For CuPt3 (Pmmm) I looked for the strain along [001] under uniaxial stress that gives a density of states near the Fermi level of 1.390 states/eV per atom, accepting a deviation of up to 0.006 states/eV per atom. The calculations were done with PBE in Quantum ESPRESSO. My runs are limited to -2.4, -1.2, 0, +1.2 and +2.4 %.

Starting point: +2.4 %, with a result of 1.434 states/eV per atom. The first run was at the end of the setting range, and its value was too high. With only one direction left, I moved to +1.2 %, which gave 1.415 states/eV per atom. A straight line through the last two runs reaches the target at about -0.4 %. The nearest available setting is 0 %, which gives 1.389 states/eV per atom. This value is acceptable, and I stopped the search.

All runs from the steps above appear below in chronological order.

```
strain (%)	DOS within 0.2 eV of the Fermi level (states/eV per atom)
2.4	1.434
1.2	1.415
0	1.389
```